### Finding the pressure that gives ZnHgSe2 (P3m1) a chosen density

For ZnHgSe2 (P3m1), the pressure is sought at which the density comes to 7.123 g/cm³ (within 0.020 g/cm³). The runs use Stillinger-Weber in LAMMPS 22 Jul 2025. Only the settings 0, 1.5, 3 and 4.5 GPa are available for runs.

At 0 GPa the first run gives 6.963 g/cm³. The result so far is too low. As pressure raises the density, the search moves to 3 GPa, which yields 7.293 g/cm³.

A straight line through the last two runs reaches the target at about 1.5 GPa. The nearest available setting is 1.5 GPa, which gives 7.134 g/cm³. That is within the tolerance. The search stops here, after three runs.